Among 8 crystals of three elements, we look for a maximum zone-centre phonon frequency without LO shift of 244 cm⁻¹, within 20 cm⁻¹. The maximum zone-centre phonon frequency without LO shift of each candidate is calculated in turn, with PBEsol in VASP 6.6.1.

The following table gives the volume per atom for each candidate, as obtained in earlier calculations.

```
candidate  structure  volume per atom (Å³)
CuBS2          I-42d                13.778
NaNbS3           R3c                20.972
Na4IrO4         I4/m                13.118
Al2NiRu       P4/mmm                12.534
ZrVSi2        P4/mmm                16.740
Sn3Se2S        P-3m1                25.438
HfTiO4      P2_12_12                11.102
NaTaS3           R3c                20.738
```

Among crystals of three elements, a larger volume per atom has mostly gone with a lower maximum zone-centre phonon frequency without LO shift in earlier results. This tells us where to look first.

1. The first candidate is CuBS2, and its maximum zone-centre phonon frequency without LO shift comes out as 658 cm⁻¹.
2. The result is above the target, so the next candidate should have a larger volume per atom. We take Sn3Se2S, whose volume per atom is 25.438 Å³, and get 199 cm⁻¹.
3. We fell short, so next comes NaNbS3, whose volume per atom of 20.972 Å³ is smaller. Its result is 459 cm⁻¹.

After three runs, the search ends without a match. The results so far, together with the rule that guided the search, place the wanted crystal at a volume per atom between 20.972 Å³ and 25.438 Å³, but none of the untried candidates falls in that range. The closest result was that of Sn3Se2S, at 199 cm⁻¹.